Reaching a target volume per atom for PbSe (rock salt) by varying the share of Pb replaced by Mg

Using VASP with PBEsol, we search for the share of Pb replaced by Mg at which the volume per atom of PbSe (rock salt) comes to 20.208 Å³ within 0.400 Å³. The calculations are limited to a fixed set of settings, namely 0, 25, 50, 75 and 100 %.

The first run, at 25 %, gives 26.835 Å³. Since the result is too high and the direction is not yet known, a second run at 50 % is needed. It yields 25.007 Å³.

The last step went the right way but not far enough, so we continue to 75 %. It gives 22.851 Å³. We are heading in the right direction but are not there yet. A run at 100 %, further along, gives 20.210 Å³. This meets the tolerance, and the search ends here, having taken four runs in total.